**Search among crystals of space group Immm for a given Sommerfeld coefficient**

This search looks for a Sommerfeld coefficient of 11.0 mJ/(K²·mol of atoms), within 0.4 mJ/(K²·mol of atoms), among 9 crystals of space group Immm. Each candidate is calculated in turn, using PBEsol+DMFT in w2dynamics. Before these calculations, all structures had been relaxed with PBEsol. DMFT describes the paramagnet at 600 K. Earlier calculations give the quasiparticle mass enhancement of every candidate. The values are listed below.

| candidate | mass enhancement |
|---|---|
| Co3P4 | 1.29 |
| Al2Ni | 1.10 |
| VCu2 | 1.48 |
| VCo2 | 1.57 |
| Mn5CoSi6 | 2.61 |
| Co4Ni | 2.17 |
| VPt2 | 1.26 |
| Cr3P4 | 1.26 |
| Mn3B4 | 3.00 |

The choice follows a trend seen in earlier results for crystals of space group Immm. When the quasiparticle mass enhancement is larger, the Sommerfeld coefficient is mostly larger too. Candidate 1 is Co3P4, with a result of 1.9 mJ/(K²·mol of atoms). The result is below the target. Next is Mn5CoSi6, whose quasiparticle mass enhancement is larger, at 2.61. It gives 10.8 mJ/(K²·mol of atoms). This is the crystal the search looked for.